# Search over biaxial strain in the (001) plane for a prescribed strain normal to the plane of GaInAs2 (P-4m2)

The question is at which biaxial strain in the (001) plane the strain normal to the plane of GaInAs2 (P-4m2) equals -0.67 %, to within 0.10 %. It is answered by PBE calculations carried out in VASP. Runs are available only at the following settings: -1.5, -0.75, +0.75 and +1.5 %.

The first run is made at -1.5 % and gives 1.41 %. Because a crystal that is stretched in a plane usually gets thinner across it, and the value obtained so far is too high, the search moves to -0.75 %. This run gives 0.71 %.

A straight line through the last two runs reaches the target at about +0.73 %. The nearest available setting is +0.75 %, which gives -0.72 %. This value lies within the tolerance around the target of -0.67 %, so the search stops here.